At which biaxial strain in the (110) plane does the minimum direct gap of KLiSe (P4/nmm) come to 2.586 eV, within 0.008 eV? I settle this with AM05 calculations in VASP. I can run the calculations only at the following settings: -0.75, 0, +0.75 and +1.5 %.

I start at 0 %. The result is 2.646 eV. This is too high. With only one run, I cannot tell which way to go, so I try -0.75 % next. It gives 2.689 eV.

The linear estimate from the last two runs is about +1.05 %. The closest setting is +0.75 %. It gives 2.584 eV. This is close enough to 2.586 eV, so no further run is needed.